Which of 10 crystals that contain indium has an estimated Vickers hardness of 3.2 GPa, within 0.1 GPa? To answer this, the estimated Vickers hardness is computed for each candidate in turn, with GFN1-xTB in tblite.

The table below lists the bulk modulus of each candidate as obtained in earlier calculations.

| candidate | bulk modulus (GPa) |
|---|---|
| Al2Ga2InAs2P3 (Cm) | 67.7 |
| Al4GaInP6 (C222) | 70.7 |
| AlIn4P5 (R3m) | 67.5 |
| In3As2P (P6_3mc) | 57.9 |
| Ga5InAs3P3 (Cm) | 65.5 |
| In3AsP2 (C222_1) | 62.4 |
| AlGa2In2P5 (C222) | 72.3 |
| Al2Ga5InSb2P6 (Fmm2) | 67.7 |
| Al7InAs3P5 (Cm) | 66.2 |
| AlIn4AsP4 (Imm2) | 66.3 |

In selecting candidates, use was made of the observation that crystals that contain indium with a higher bulk modulus mostly have a higher estimated Vickers hardness, according to earlier results. The first candidate is Ga5InAs3P3, with a calculated estimated Vickers hardness of 5.0 GPa. Since the result is too high, In3As2P is chosen next for its lower bulk modulus of 57.9 GPa. Its calculated value is 2.5 GPa. To raise the result, a candidate with a higher bulk modulus is selected: In3AsP2 (62.4 GPa), giving 3.2 GPa. This crystal is therefore the one sought.